## Tuning the band gap of AlGaIn2As4 (P3m1) by pressure

The target is a band gap of 1.05 eV for AlGaIn2As4 (P3m1), with a tolerance of 0.02 eV. The setting varied is pressure, and each point is calculated with HSE06 in VASP. The geometries come from a prior relaxation with PBEsol. Runs are restricted to 0, 1.5, 3 and 6 GPa, with no intermediate settings possible.

At 1.5 GPa, the first calculation yields 0.95 eV. The result falls short of the target. A run at 3 GPa shows which way to move, giving 1.05 eV. With the result this close to 1.05 eV, within the tolerance, no further runs are needed. The search took two runs.